## Searching among crystals of space group P-42m for a target lattice parameter c

The search covers 13 crystals of space group P-42m, looking for a lattice parameter c of 5.968 Å within 0.050 Å. I calculated the lattice parameter c for one candidate at a time, with LAK in VASP. For each candidate, the mean atomic mass is already known, as listed below.

| candidate | mean atomic mass (u) |
|---|---|
| LiTaCu2Te4 | 103.2 |
| Ga4SbAs2P | 72.7 |
| Li2VCuS4 | 32.1 |
| LiTaCu2Se4 | 78.9 |
| ZrHf2TiO8 | 52.0 |
| ZrHf2GeO8 | 54.1 |
| LiTaCu2S4 | 55.4 |
| In4SbAs2P | 95.2 |
| ZrHf2NbO8 | 55.8 |
| LiVCu2S4 | 39.2 |
| Ga4Sb2AsP | 78.5 |
| ZrHf2SiO8 | 50.4 |
| ZrHf2MoO8 | 56.0 |

Earlier results for crystals of space group P-42m show that those with a higher mean atomic mass mostly have a larger lattice parameter c. That gives a sensible way to choose which candidate to try.

The first candidate is ZrHf2NbO8, and its lattice parameter c comes out at 5.250 Å.

The result is below the target. I therefore moved to a crystal with a higher mean atomic mass, namely Ga4Sb2AsP (78.5 u), which gives 5.957 Å.

This crystal is the answer, since its result is within the tolerance of the target.